Which of 16 crystals that contain titanium has a Young's modulus of 200.3 GPa, within 10.0 GPa? We calculate the Young's modulus for one candidate at a time, with MACE-MPA-0 in MACE. The table below lists the volume per atom of every candidate, taken from earlier calculations.

| candidate | structure | volume per atom (Å³) |
|---|---|---|
| Hf2TiNbO8 | Cmmm | 12.19 |
| HfTi2CN2 | Immm | 10.48 |
| ZrTiN2O | Cc | 11.95 |
| Hf3TiC4 | Pm-3m | 12.13 |
| NaLiTi4O8 | F-43m | 11.33 |
| Zr2TiVN4 | P4mm | 10.97 |
| CaTiSeO2 | P4/mmm | 15.96 |
| Ti3Ta2CuPt4 | P4mm | 15.64 |
| HfTiV2N4 | P2/m | 9.65 |
| Ti3VCo8Sn4 | Pm-3m | 13.78 |
| ZrTi2NbN4 | P4mm | 10.73 |
| LuTiB4 | Immm | 9.89 |
| Ti5Mo2C3N4 | Cm | 9.87 |
| ScTi4AlN2 | P-6m2 | 14.18 |
| TiMo3C2N2 | P3m1 | 10.17 |
| Sr2TiPbO6 | Fm-3m | 13.89 |

Earlier results for crystals that contain titanium show that those with a larger volume per atom mostly have a lower Young's modulus. We use this to guide the choice.

First comes CaTiSeO2: 142.8 GPa. That is too low, so the next crystal should have a smaller volume per atom: Ti3Ta2CuPt4, with 15.64 Å³. It gives 198.6 GPa. This crystal meets the target within the tolerance, and the search ends after two runs.